Using GPAW 26.7.0 with PBEsol, runs at several settings were made to find the biaxial strain in the (110) plane at which the mean nearest-neighbour distance of BaMoO3 (cubic perovskite) is 2.161 Å, within 0.002 Å. Only the settings -2, -1, 0, +1 and +2 % were available for the runs.

A first run was made at 0 % and gave 2.174 Å.
Physics gives a clear hint here: stretching a crystal usually moves its atoms apart. With the value too high, the next setting to try was −2 %, and it produced 2.146 Å.
The last two runs give a straight line that meets the target at roughly −0.9 %, and the run at the closest available setting, −1 %, gives 2.160 Å.
That is within the tolerance, so this run concluded the search.